**Determination of the isotropic strain required for a target volume per atom in TiB2 (P6/mmm)**

Calculations at the PBEsol level with the unnamed code were used to find the isotropic strain for which the volume per atom of TiB2 (P6/mmm) equals 7.86 Å³ to within 0.05 Å³. No runs are possible at settings other than -2.5, -2, -1.5, -1, -0.5, 0, +0.5, +1, +1.5, +2 and +3 %.

A value of 8.37 Å³ resulted from the initial run at 0 %. The value obtained so far was too high. Since a stretched lattice has more volume per atom, the search moved to -0.5 %, which gave 8.25 Å³. From a straight line through the two most recent points, the target is expected at about -2.13 %. The run at -2 %, the nearest available setting, yielded 7.88 Å³. The target of 7.86 Å³ is thus met within the tolerance, and the search was concluded after three runs.